The thickness of a film with (110) faces at which Hf2Au (I4/mmm) reaches a set density of states near the Fermi level

Runs with WC in FLEUR MaX-R8.1 are used to find the thickness of a film with (110) faces at which Hf2Au (I4/mmm) reaches a density of states near the Fermi level of 1.60 states/eV per atom. A deviation of up to 0.02 states/eV per atom is accepted. The crystal structures had been relaxed with PBEsol before these calculations. Calculations are available only at 4.5, 6.8, 9.1 and 11.3 Å.

At 9.1 Å, the first run gives 1.33 states/eV per atom.

This value is too low. One run does not show which way to go. A second run is therefore made at 6.8 Å. It gives 1.50 states/eV per atom.

The value moved toward the target but did not reach it. A run further on, at 4.5 Å, gives 1.59 states/eV per atom.

The target of 1.60 states/eV per atom is reached within the tolerance. The search ends after three runs.

The table below lists all runs described above, in the order in which they were made.

\begin{tabular}{lr}
\hline
thickness (Å) & DOS within 0.2 eV of the Fermi level (states/eV per atom) \\
\hline
9.1 & 1.33 \\
6.8 & 1.50 \\
4.5 & 1.59 \\
\hline
\end{tabular}